The aim was a lattice parameter a of 3.0893 Å for Nb5C2N3 (R-3m), within 0.0010 Å, by varying the pressure. Calculations used PBEsol in VASP. Only 0, 2, 4 and 8 GPa are available as settings for the runs.

The first run, at 4 GPa, gives 3.1004 Å. The current result is too high. Because pressure usually shortens the lattice parameters, the search moved to 8 GPa, which gave 3.0892 Å.

The target was 3.0893 Å, and this result is within the tolerance. The search ended after two runs. An interpolation between the runs places exactly 3.0893 Å at about 7.96 GPa.